## Screening crystals of space group Pbam by density

We have 11 crystals of space group Pbam and want the one whose density is 7.3 g/cm³, give or take 0.1 g/cm³. Using PBE in Quantum ESPRESSO, we compute the density candidate by candidate. The mean atomic mass is already known for every candidate, as listed below.

| candidate | mean atomic mass (u) |
|---|---|
| Mg2SnO4 | 33 |
| Ca2SnO4 | 38 |
| Ba2SnO4 | 65 |
| Ta2O5 | 63 |
| Zn2SnO4 | 45 |
| Nb2O5 | 38 |
| Sr2HfO4 | 60 |
| Na2MnCl4 | 35 |
| Sc2Pt3Si2 | 104 |
| Cd2SnO4 | 58 |
| Ba2PbO4 | 78 |

The choice is guided by earlier results for crystals of space group Pbam, in which those with a higher mean atomic mass mostly have a higher density.

The first candidate is Zn2SnO4, and its density comes out as 6.2 g/cm³. Below the target, so we choose Cd2SnO4, whose mean atomic mass of 58 u is higher, and obtain 7.3 g/cm³. Close enough to 7.3 g/cm³. This crystal is the one we were after.